# Which of the crystals that contain hafnium has the wanted effective electron mass

This section searches 17 crystals that contain hafnium for an effective electron mass of 0.360 mₑ, with a tolerance of 0.030 mₑ. The calculations use PBE in GPAW 26.7.0 and proceed candidate by candidate. Earlier calculations give the band gap of every candidate. These values are collected in the following table.

\begin{tabular}{lrr}
\hline
candidate & structure & band gap (eV) \\
\hline
NaLaHf2S6 & Amm2 & 0.9 \\
HfTi2GeO8 & Imm2 & 1.5 \\
HfSi5C6 & Pm & 1.2 \\
HfZnF6 & Fm-3m & 6.1 \\
ZrHfSi2N4O2 & P1 & 2.9 \\
Ba2SrHfTi2O9 & Cmmm & 2.1 \\
Hf3Si3N8 & Imm2 & 1.4 \\
HfSi4GeN8 & Pm & 2.8 \\
Hf2Si3GeN8 & Pm & 2.3 \\
SrHf2PbO6 & Pmm2 & 3.3 \\
MgHfO3 & Cmce & 3.3 \\
Hf2GeSn3N8 & Pm & 0.7 \\
HfSi7C8 & Pm & 1.5 \\
HfSiGe3SnN8 & Pm & 1.4 \\
ZrHfSe4 & P2\_1/m & 0.6 \\
Sr2HfPbO6 & I4/m & 2.2 \\
BaSc2HfO6 & R32 & 2.8 \\
\hline
\end{tabular}

For crystals that contain hafnium, previous results link the two properties. A larger band gap usually comes with a larger effective electron mass. This guides the choice. The search starts with Ba2SrHfTi2O9. The result is 0.683 mₑ. The next candidate, ZrHfSe4, has a smaller band gap of 0.6 eV, since the last result was too high. It gives 0.340 mₑ. This value is close enough to the target of 0.360 mₑ. The search among the crystals ends here.